The task is to find the thickness of a film with (10-10) faces giving Mg5Pb (P-62m) a work function of 3.500 eV, to within 0.004 eV. Runs are done with PBEsol in VASP. Runs are possible only at 4.8, 9.6, 14.5 and 19.3 Å.

The first run, at 4.8 Å, gives 3.574 eV. Since the first run, at an extreme setting, came out too high, settings on only one side are left. Next: 14.5 Å, giving 3.503 eV. This is close enough to the target, and the search ends after two runs.